For Sr3Nb2S7 (C2/m), the pressure is sought that yields a density of 4.16 g/cm³, with a tolerance of 0.01 g/cm³. Answers are obtained from PBEsol calculations carried out with the unnamed plane-wave code. The available runs are restricted to settings of 0, 0.5, 1, 1.5 and 2 GPa.

The first run, at 1 GPa, gives 4.11 g/cm³. The value obtained so far is too low. Since pressure raises the density, the next run used 2 GPa, which gave 4.16 g/cm³. The value thus meets the target of 4.16 g/cm³ within the stated tolerance, and the search ends here after two runs.